Which of 15 crystals of space group P-31m has a shear modulus of 12 GPa, within 2 GPa? The shear modulus is calculated for one candidate at a time with PET-OMAD-S in UPET.

The volumes per atom of the candidates come from earlier calculations. They are as follows.

| candidate | volume per atom (Å³) |
|---|---|
| Li2ZrF6 | 11.047 |
| Ta2PbO6 | 14.376 |
| Nb2PbO6 | 14.272 |
| Li2NbF6 | 10.770 |
| BaW2O6 | 15.166 |
| HgAs2O6 | 11.696 |
| SrSb2O6 | 14.560 |
| PbSb2O6 | 14.743 |
| AuPd2Te6 | 24.291 |
| SrAs2O6 | 12.716 |
| W2C | 12.355 |
| MgSn2Br6 | 30.625 |
| PbAs2O6 | 12.964 |
| SrAs2S6 | 23.091 |
| CaTa2O6 | 13.171 |

Earlier data on crystals of space group P-31m link the volume per atom to the shear modulus. A larger volume per atom there mostly means a lower shear modulus. This directs the search. The search starts with SrAs2S6. The result is 17 GPa. This is too high. A crystal with a larger volume per atom is next: AuPd2Te6, with 24.291 Å³. It gives 30 GPa. The result for AuPd2Te6 moved away from the target, against the rule of thumb. The volume per atom is not all that counts. With the result above the target, the search moved to MgSn2Br6, whose volume per atom is larger at 30.625 Å³, and obtained 11 GPa. This crystal is the match. The search took three runs.